There are 12 crystals that contain scandium to choose from. We want one with a formation energy of −2.52 eV/atom, give or take 0.09 eV/atom. We calculate one candidate at a time with PBEsol in Quantum ESPRESSO. Below is the mean nearest-neighbour distance of each candidate. These numbers are from earlier calculations.

| candidate | structure | mean nearest-neighbour distance (Å) |
|---|---|---|
| ScAlP2 | P3m1 | 2.4101 |
| Y3Sc2AlN6 | Cm | 2.2277 |
| YSc2InN4 | Cmmm | 2.2964 |
| ScInN2 | R3m | 2.1021 |
| Y3Sc2InN6 | P2/m | 2.3183 |
| Sc3GaN4 | P-6m2 | 2.0936 |
| ScInO3 | P3m1 | 2.1113 |
| ScVAl2Sb2 | F222 | 2.7640 |
| LiSc3 | Cu3Au type | 3.1634 |
| ScInO3 | R32 | 2.0924 |
| YScN2 | P-4m2 | 2.1493 |
| YScN2 | C2 | 2.2733 |

Earlier results for crystals that contain scandium show a trend. Those with a larger mean nearest-neighbour distance mostly have a higher formation energy. I used this to choose the next candidate.

The first candidate is Y3Sc2AlN6. Its formation energy comes out as −1.74 eV/atom. This is too high. So we pick a crystal with a smaller mean nearest-neighbour distance: ScInO3 (R32), with 2.0924 Å. It gives −2.59 eV/atom. It meets the target within the tolerance. The search needed two runs to find this crystal.